The task was to determine at which biaxial strain in the (001) plane TaWCN (Pm) has a density of 15.409 g/cm³ to within 0.050 g/cm³. I answered it with PBEsol runs in the unnamed code. Calculations can be carried out at 0, +1.5, +3 and +4.5 % and at no other setting.

I began with a run at +3 %, which gave 14.706 g/cm³. The last value was too low. Because stretching a crystal usually lowers its density, I chose +1.5 % for the next run, and it gave 15.041 g/cm³.

From a straight line through the last two runs I expected the target near -0.1 %. The run at 0 %, the nearest setting, gave 15.392 g/cm³. The result lies within the tolerance of the target, so no further runs are needed.